Which of 11 crystals that contain tellurium reaches a volume per atom of 33.01 Å³, within 0.80 Å³, is settled by calculation. With MACE-MPA-0 in MACE, the candidates are treated one at a time.

For every candidate the mean atomic mass is already known, and the table below lists it.

| candidate | structure | mean atomic mass (u) |
|---|---|---|
| Cs4TeSe5 | Cm | 105 |
| GaAuGeTeSe3 | P1 | 101 |
| In6Te2C3S | Cm | 84 |
| KTe2O6 | Fd-3m | 43 |
| Tl2CdSnTe4 | I-42m | 144 |
| Ga2Cu2Te3S | Pc | 85 |
| Mg3Zn3TeSe3S2 | Pm | 58 |
| MgCd2Te2Se | P3m1 | 97 |
| CaTe | NiAs type | 84 |
| ScNi6Te2C2 | Pm | 61 |
| Zn2TeSe | P2 | 84 |

For crystals that contain tellurium, previous results indicate that the mean atomic mass and the volume per atom tend to rise together, those with a higher mean atomic mass mostly having a larger volume per atom. We use this to pick candidates. For In6Te2C3S, the first candidate, the calculation gives a volume per atom of 24.03 Å³. The value falls short, so we pick Cs4TeSe5, whose mean atomic mass is higher at 105 u. It yields 41.86 Å³. A straight line through the last two results puts the target at a mean atomic mass of about 95 u. Of the remaining candidates, MgCd2Te2Se comes nearest, at 97 u, and it gives 33.65 Å³. With this, the crystal that matches the target of 33.01 Å³ has been found.